The pressure is to be found at which CaHf2PbO6 (Amm2) has a minimum direct gap of 3.309 eV, within 0.020 eV. Calculations are done with LDA in SIESTA 5.4.2. A separate r2SCAN relaxation preceded these calculations. Runs are restricted to the settings 0, 2.5, 5 and 10 GPa.

First, 0 GPa is tried, giving 3.348 eV. The result from the first run, made at one end of the settings, is too high. The search is thus confined to one side, and 2.5 GPa follows. The value obtained is 3.241 eV. The search ends without a match. Between 0 GPa and 2.5 GPa, which are adjacent settings, the target of 3.309 eV is crossed, but neither result is within the tolerance. Closest: 0 GPa, giving 3.348 eV. By linear interpolation, the target would be reached at about 0.9 GPa.